The share of Nb replaced by V at which YNb6Sn6 (P6/mmm) reaches the target lattice parameter a

For YNb6Sn6 (P6/mmm), the lattice parameter a is to be brought to 5.615 Å, within 0.010 Å, by varying the share of Nb replaced by V. Calculations with PBE in VASP 6.6.1 supply the values. Results can be obtained at 0, 16.7, 66.7, 83.3 and 100 %, but not at intermediate settings.

Run one is made at 83.3 % and gives 5.567 Å. A second point is needed, as the first is too low and says nothing about the trend. At 100 % the value is 5.510 Å.

By a linear estimate from the two most recent runs, the target lies at about 69 %. At 66.7 %, the nearest available setting, the result is 5.613 Å. The search ends here, after three runs. The result is within the tolerance.